### Searching crystals of space group Cm for a set effective electron mass

We searched 11 crystals of space group Cm for an effective electron mass of 0.04 mₑ within 0.01 mₑ, running r2SCAN in the unnamed code on one candidate at a time.

From earlier calculations, the candidates had the following values of minimum direct gap:

```json
[
  {"candidate": "La5LuO9", "minimum direct gap (eV)": 4.33},
  {"candidate": "Al5BP6", "minimum direct gap (eV)": 1.90},
  {"candidate": "ZnCd2Hg2S5", "minimum direct gap (eV)": 0.86},
  {"candidate": "YGa2InN4", "minimum direct gap (eV)": 1.44},
  {"candidate": "Y2ScGaN4", "minimum direct gap (eV)": 1.73},
  {"candidate": "AlIn2SbAs2", "minimum direct gap (eV)": 0.49},
  {"candidate": "Sc3AlGa2N6", "minimum direct gap (eV)": 2.62},
  {"candidate": "Zn2CdTe2S", "minimum direct gap (eV)": 1.19},
  {"candidate": "AlB5As2P4", "minimum direct gap (eV)": 1.74},
  {"candidate": "MgZnCd4Te6", "minimum direct gap (eV)": 1.44},
  {"candidate": "Ga4SbAs2P", "minimum direct gap (eV)": 0.38}
]
```

Earlier results for crystals of space group Cm showed that those with a larger minimum direct gap mostly had a larger effective electron mass, and this guided the choice. We started with Al5BP6, which gave 0.34 mₑ. The value exceeded the target, so we moved to a smaller minimum direct gap and took Zn2CdTe2S (1.19 eV), which gave 0.13 mₑ. A straight line through the last two results put the target at a minimum direct gap of about 0.89 eV. Of those left, ZnCd2Hg2S5 came nearest, at 0.86 eV, and gave 0.11 mₑ. Since the result was too high, we chose AlIn2SbAs2, with a smaller minimum direct gap of 0.49 eV. It gave 0.05 mₑ. AlIn2SbAs2 met the target with 0.05 mₑ, after four runs.